The aim is to find the biaxial strain in the (001) plane at which InN (rock salt) has a density of 8.124 g/cm³, within 0.010 g/cm³. Each run is a SevenNet-0 calculation in SevenNet 0.13.0. The available settings are -1.5, -0.75, 0, +0.75 and +1.5 %, and no others can be run.

Starting at 0 %, the calculation gives 8.184 g/cm³.

So far the result is too high. It is known that stretching a crystal usually lowers its density. This points to +1.5 % as the next setting, which gives 8.067 g/cm³.

A straight line through the last two points crosses the target at about +0.77 %. Of the available settings, +0.75 % is nearest. It gives 8.128 g/cm³.

That lies within the tolerance around the target of 8.124 g/cm³. The search stops here.